The task was to set the strain along [1-100] under uniaxial stress so that Mn3Ge (P6_3/mmc) had a maximum lasting d-shell moment of 1.655 μB, within 0.005 μB. Calculations with PBEsol+DMFT in w2dynamics 1.1.5 on the bands of Quantum ESPRESSO 7.5 answered it. The crystal structures had been relaxed with PBEsol before these calculations. The DMFT results are for the paramagnetic state at 600 K. The available settings were 0, +0.8, +1.6 and +2.4 %. No others could be used.

The search began at 0 %, which gave 1.545 μB.

The first run sat at the edge of the available settings, and its value came out too low. That left one side to search. +1.6 % came next and gave 1.615 μB.

We drew a straight line through the last two results. It hit the target near +2.51 %. We ran the closest setting, +2.4 %, and got 1.652 μB.

This was within the tolerance. The search stopped.

Here is the full record of runs, from first to last.

| strain (%) | max. lasting moment of a d shell (μB) |
|---|---|
| 0 | 1.545 |
| 1.6 | 1.615 |
| 2.4 | 1.652 |